## Locating a prescribed change in volume per atom within sulfur-doped crystals

The aim is to find, among 12 sulfur-doped crystals, one with a change in volume per atom of 3.211 %, within 0.200 %. Candidates are calculated one after the other with r2SCAN in VASP. Known values of the distance to the site's neighbours, from previous calculations, for all candidates:

| candidate | crystal structure | defect | mean distance to neighbours (Å) |
|---|---|---|---|
| Na4AgCl5 | Immm | S-doped, cell of 30 atoms | 2.6840 |
| Pb6Te5Se | P2/m | S-doped, cell of 24 atoms | 3.1543 |
| Sc3AlN4 | Cmmm | S-doped, cell of 32 atoms | 2.3897 |
| LiHF2 | R-3m | S-doped, cell of 32 atoms | 1.4362 |
| TiMoP2 | Imm2 | S-doped, cell of 36 atoms | 2.4898 |
| CdTe | zinc blende | S-doped, cell of 32 atoms | 2.5948 |
| Tl5Te3 | I4/mcm | S-doped, cell of 32 atoms | 3.4699 |
| GaCuO2 | Pna2_1 | S-doped, cell of 32 atoms | 2.1994 |
| CsMgCl3 | P6_3/mmc | S-doped, cell of 30 atoms | 2.5307 |
| W2C | P-31m | S-doped, cell of 27 atoms | 2.3601 |
| AlIn2N3 | P3m1 | S-doped, cell of 36 atoms | 2.4852 |
| CaPdBN | P4/nmm | S-doped, cell of 32 atoms | 1.8856 |

Previous results on sulfur-doped crystals indicate that the change in volume per atom is mostly smaller when the distance to the site's neighbours is larger. This trend directs the search. First, S-doped Na4AgCl5 is calculated. Result: -0.693 %. Below target, so the next candidate is S-doped GaCuO2, with a smaller distance to the site's neighbours of 2.1994 Å. It gives 3.474 %. Fitting a straight line to the last two points places the target near a distance to the site's neighbours of 2.2300 Å. S-doped W2C, with 2.3601 Å, is nearest among those left and yields 3.125 %. This matches 3.211 % within the tolerance. The search ends here.